**Which of the films with (11-20) faces has the wanted ionisation energy**

The task is to find which of 10 films with (11-20) faces has an ionisation energy of 6.172 eV, within 0.050 eV. The ionisation energy is calculated for one candidate at a time, with PBE in VASP.

For reference, the table lists the band gap of each candidate, taken from earlier calculations.

```
candidate           crystal structure             film  band gap (eV)
LuF3(11-20)                     P-3m1            3.9 Å           7.53
Zn3Cd2S5(11-20)                   R3m            6.0 Å           2.17
MgPbSeS(11-20)                    R3m            8.1 Å           1.94
Al2Ga2Sb3As(11-20)                R3m            6.5 Å           0.15
In5Sb2As2P(11-20)                 R3m            4.5 Å           1.33
SiSn3(11-20)                      R3m  9.0 Å, H-capped           0.74
Cd5Te4S(11-20)                    R3m            6.9 Å           1.45
MnCdTe2(11-20)                  P-3m1            4.2 Å           0.46
AlGaInP3(11-20)                  P3m1            4.0 Å           2.03
ScCuTe2(11-20)                   P3m1            6.4 Å           0.50
```

Since earlier results for films with (11-20) faces show that a larger band gap mostly comes with a higher ionisation energy, we choose the next candidate with this in mind.

The search starts with Cd5Te4S(11-20), for which the result is 5.402 eV. As this falls short, the next choice is Zn3Cd2S5(11-20), whose band gap of 2.17 eV is larger, and its result is 6.087 eV. The result is too low, so we pick LuF3(11-20), which has a larger band gap of 7.53 eV. Its calculation gives 9.727 eV. After three runs, the search stops without finding the crystal it was meant to find. The rule behind the search and the values obtained so far place the wanted band gap between 2.17 eV and 7.53 eV, but no remaining candidate has a band gap in that range. Of the crystals computed, Zn3Cd2S5(11-20) came closest, with 6.087 eV.